The aim is to find, among 11 crystals of space group R-3c, a crystal whose volume per atom comes to 9.43 Å³ within 0.30 Å³. The volume per atom of one candidate at a time is calculated with r2SCAN in VASP. The following table lists the candidates together with their mean atomic masses, which were available beforehand.

```
candidate  mean atomic mass (u)
LaAlS3                       52
Cu5Mo                        69
LuPO3                        51
Hf3O                        138
FeF3                         28
Y2O3                         45
CdGeO3                       47
NiCO3                        24
Pd3C                         83
GaInO3                       47
LuInO3                       68
```

For crystals of space group R-3c, earlier results show that the mean atomic mass and the volume per atom mostly rise together, with a higher mean atomic mass usually meaning a larger volume per atom. This pattern guided which candidates were tried. The first candidate is Y2O3, which gives 14.57 Å³. Since the value lies above the target, the search moves to a lower mean atomic mass and takes NiCO3 (24 u), which yields 8.92 Å³. From a straight line through the previous two points, the target should correspond to a mean atomic mass of about 26 u. The candidate nearest to this is FeF3, with 28 u, which gives 12.47 Å³. The search therefore closed without finding a suitable crystal. Both the rule that guided it and the values obtained so far suggest a mean atomic mass between 24 u and 28 u, yet none of the candidates still untried lies within those bounds. The value for NiCO3, 8.92 Å³, was the closest one reached.